# On the biaxial strain in the (0001) plane required for a given density of Zr2AlRh4Sb (R-3m)

For Zr2AlRh4Sb (R-3m), the biaxial strain in the (0001) plane is sought at which the density equals 9.24 g/cm³ within a tolerance of 0.02 g/cm³. The calculations are done with MACE-MPA-0 in MACE 0.3.16. A run may be performed at each of the settings -2, -1, 0, +1 and +2 %, but at no other setting.

At +1 %, the first calculation yields 9.09 g/cm³. It is known that stretching a crystal usually lowers its density. As the value so far is too low, the next setting lies on the side this indicates, and the run at 0 % gives 9.17 g/cm³. A linear estimate from the last two results places the target at about −0.9 %. The closest setting available, −1 %, gives 9.25 g/cm³. This is within the tolerance, and the search ends here.